Among 13 crystals that contain selenium, one with a maximum atomic spin moment of 0.82 μB, within 0.10 μB, is sought. Candidates are calculated one at a time with PBE in Quantum ESPRESSO. The table lists the mean nearest-neighbour distance for each candidate, taken from earlier calculations.

```
candidate           mean nearest-neighbour distance (Å)
Sc2MnSe4 (spinel)                                  2.58
MnCrSe2 (Imm2)                                     2.63
CrSe (wurtzite)                                    2.51
MnCdSe2 (R-3m)                                     2.76
MnCdSe2 (P-3m1)                                    2.77
BaV2PbSe6 (P-6m2)                                  2.70
CrSe (NiAs type)                                   2.67
Fe6TeSe5 (R32)                                     2.48
Ba2CoNiSe4 (P4mm)                                  2.62
HfTiV2Se8 (Cmm2)                                   2.48
Cu4SeSO10 (Cm)                                     1.71
CrSe (zinc blende)                                 2.51
FeHSe2 (Pnnm)                                      1.89
```

Earlier results for crystals that contain selenium link mean nearest-neighbour distance and maximum atomic spin moment: where the mean nearest-neighbour distance is larger, the maximum atomic spin moment is mostly larger. This rule guides the search. The first calculation, for CrSe (zinc blende), gives 3.48 μB. That is too high, so a crystal with a smaller mean nearest-neighbour distance comes next: FeHSe2, with 1.89 Å. It gives 0.82 μB. This crystal meets the target within the tolerance, which ends the search.